I looked for the strain along the line at right angles to a shortest lattice vector under uniaxial stress at which the ionisation energy of As2S3 (single layer) reaches 5.539 eV, within 0.005 eV, by calculating it with PBEsol+D3 in SIESTA. Only -2, -1, 0, +1 and +2 % can be used as settings.

The first run, at 0 %, gives 5.524 eV. The value is too low. Since one run alone does not indicate the direction, I tried -2 % next and obtained 5.468 eV. A straight line through the last two runs reaches the target at about +0.5 %. The nearest available setting is +1 %, which gives 5.541 eV. The value is within the tolerance, so the search was complete after three runs.